### Finding the strain along [0001] under uniaxial stress at which CaTiMoO6 (P312) has the desired transverse strain

The aim is to find the strain along [0001] under uniaxial stress at which the transverse strain of CaTiMoO6 (P312) comes to 0.33 %, within 0.03 %. Calculations with PET-MAD-S 1.6 in UPET are used for this. The available settings are limited to -2, -1, +1 and +2 %, and no runs can be made at other values.

A first run is made at −1 %. It gives 0.16 %. As a crystal that is stretched in one direction usually shrinks across it, and the present result is too low, the setting −2 % lies on the appropriate side. Its run gives 0.33 %. This agrees with the target of 0.33 % within the tolerance. The search stops.